Calculations with r2SCAN in GPAW are used to determine the pressure at which AgBr (rock salt) reaches a density of 6.80 g/cm³, allowing a deviation of 0.03 g/cm³. Calculations are available only at 0, 1.5, 3 and 6 GPa, so the answer can be given only in terms of these settings.

The first run, at 0 GPa, gives 6.42 g/cm³. The value obtained so far is too low, and since pressure raises the density, the next run was placed at 3 GPa, which gave 6.79 g/cm³. Since this agrees with the target of 6.80 g/cm³ within the tolerance, no further runs are needed.